This search goes through 11 crystals that contain lithium, calculating the longitudinal speed of sound of each in turn with PBEsol in SIESTA 5.4.2, until one reaches 5.5 km/s within 0.2 km/s. Known values of the volume per atom, from earlier calculations, for each candidate:

```
candidate           volume per atom (Å³)
Li4Zn4Sb3P (P-43m)                  19.4
LiTaO2 (P6_3/mmc)                    9.4
LiCuAg (Imma)                       15.8
LiInO2 (R-3m)                       11.1
LiAg7 (Fm-3m)                       16.4
LiAlO2 (R-3m)                        8.2
LiBi (P4/mmm)                       23.6
LiHO (R3m)                           7.5
SrLiN (P4_2/mmc)                    17.8
LiIn3 (Cu3Au type)                  22.6
LiAu3 (Cu3Au type)                  15.9
```

Guiding the choice is a trend from earlier results for crystals that contain lithium: those with a larger volume per atom mostly have a lower longitudinal speed of sound. The first candidate is LiBi, and its longitudinal speed of sound comes out as 2.8 km/s. That is too low, so a crystal with a smaller volume per atom is next: LiCuAg, whose volume per atom is 15.8 Å³. It gives 4.5 km/s. Drawing a straight line through the last two points suggests a volume per atom of roughly 11.2 Å³, so LiInO2 (11.1 Å³) is next. It gives 5.6 km/s. The search ends here, after three runs: this crystal meets the target, 5.5 km/s.